Target for this search: a mean nearest-neighbour distance of 2.5310 Å, within 0.0100 Å, among 9 crystals that contain cadmium. The candidates are calculated one by one with Stillinger-Weber in LAMMPS. The mean atomic mass of each candidate, known beforehand, is given in the table below.

\begin{tabular}{lr}
\hline
candidate & mean atomic mass (u) \\
\hline
Zn4Cd3Se3S4 (R3m) & 68.85 \\
ZnCd2HgTe4 (Cm) & 125.15 \\
ZnCdTe2 (Pmn2\_1) & 108.25 \\
ZnCd3S4 (Pm) & 66.36 \\
Cd3HgTeSe2S (Cm) & 106.93 \\
ZnCd4Te5 (Imm2) & 115.30 \\
Zn3CdTe2SeS (Amm2) & 84.35 \\
Cd2TeSe (I-42d) & 107.85 \\
Zn3CdTe4 (Cm) & 102.37 \\
\hline
\end{tabular}

For crystals that contain cadmium, previous results indicate that the mean nearest-neighbour distance is mostly larger when the mean atomic mass is higher. This is used to order the candidates.

Starting with ZnCd3S4, the result was 2.4436 Å.

The result falls short of the target. The next candidate is therefore Zn3CdTe2SeS, whose mean atomic mass is higher at 84.35 u. Its result was 2.4968 Å.

A linear estimate from the last two results placed the target at a mean atomic mass of about 95.92 u. The nearest candidate left was Zn3CdTe4 (102.37 u), which gave 2.6577 Å.

The search ends here without a match. On the results so far and the rule that guided the search, the wanted crystal should have a mean atomic mass between 84.35 u and 102.37 u, yet none of the untried candidates falls in that range. The closest result was that of Zn3CdTe2SeS, at 2.4968 Å.